We want the pressure at which ReWSe4 (P-6m2) has a lattice parameter a of 3.2439 Å, with a tolerance of 0.0020 Å. Each run is a PBE+D3(BJ) calculation in the unnamed plane-wave code. Runs can be done at 0, 0.5, 1 and 2 GPa, and at no other setting.

We start at 0 GPa. The result is 3.2697 Å. The next run uses 0.5 GPa and gives 3.2520 Å. This choice follows from two facts: the value so far is too high, and pressure usually shortens the lattice parameters.

The direction was right, but the step was too small. A run at 2 GPa, further in the same direction, gives 3.2302 Å. The linear estimate from the last two runs is about 1.06 GPa. At 1 GPa, the nearest available setting, the result is 3.2437 Å. The value is close enough to the target of 3.2439 Å, so no further run is needed.